### Search among crystals of four elements for a target mean nearest-neighbour distance

Which of 12 crystals of four elements has a mean nearest-neighbour distance of 1.980 Å, within 0.030 Å? The mean nearest-neighbour distance is calculated for one candidate at a time with r2SCAN+D4 in the unnamed plane-wave code. Each candidate's mean atomic mass is available in advance, as listed here.

| candidate | structure | mean atomic mass (u) |
|---|---|---|
| Li4CuAgSb2 | R3m | 55.3 |
| Bi8TeSe3O8 | C2/m | 108.2 |
| Ga2In2Se3S | P3m1 | 79.8 |
| Mg3Zn2CdTe6 | P31m | 90.1 |
| AlGa4InSb6 | R3 | 95.9 |
| AlGa4InN6 | R3 | 42.1 |
| Mg2AlInO5 | P6_3/mmc | 30.0 |
| GaBAsN | P-6m2 | 42.4 |
| Cd5HgTe4Se2 | P3m1 | 119.2 |
| Al5Ga3As4P4 | Cm | 48.0 |
| In4TeSe2S | Pm | 97.1 |
| Al2Ga3BiAs4 | R3m | 77.2 |

Earlier results for crystals of four elements show that those with a higher mean atomic mass mostly have a larger mean nearest-neighbour distance. This guides the choice.

Starting with AlGa4InSb6 gives a mean nearest-neighbour distance of 2.659 Å.

The result exceeds the target. Next is a crystal with a lower mean atomic mass, GaBAsN (42.4 u), which gives 1.886 Å.

Joining the last two results by a straight line, the target corresponds to a mean atomic mass near 48.9 u. Next is Al5Ga3As4P4, at 48.0 u, giving 2.357 Å.

The search stops here with no match. For the mean atomic mass, the results so far and the search rule give a range of 42.4 u to 48.0 u, which contains no untried candidate. In total, three runs were made, and the closest was GaBAsN with 1.886 Å.